We ask at which pressure the lattice parameter c of InNi2Bi (P4mm) reaches 5.282 Å, within 0.007 Å. We answer this with PBEsol calculations in the unnamed plane-wave code. Calculations are available only at 0, 4, 8, 12 and 16 GPa.

At 0 GPa, the first calculation yields 5.364 Å. The result to date is too high. The next step follows from the fact that pressure usually shortens the lattice parameters. Setting 4 GPa gives 5.317 Å. The last two runs define a straight line. This line meets the target at about 7.0 GPa. We use 8 GPa, the nearest available setting, and obtain 5.279 Å. This agrees with the target within the tolerance, and the search ends.